In-plane stress of Co5Cu (P2/m) as a function of biaxial strain in the (010) plane

The question here is at which biaxial strain in the (010) plane the in-plane stress of Co5Cu (P2/m) comes within 1.00 GPa of 9.06 GPa. I answered it with PET-OMat-S calculations in UPET 0.3.1. I can only run the calculation at the following settings: -3, -1.5, +1.5 and +3 %.

At −3 %, the first run gives −11.11 GPa. The current value is too low. From physics, more stretching needs more tensile stress. The next setting is therefore +1.5 %, and there the value is 5.01 GPa.

Drawing a straight line through the last two points puts the target at about +2.6 %. At +3 %, the closest available setting, the result is 9.56 GPa. I accepted this value, since it lies within the tolerance, and made no further runs.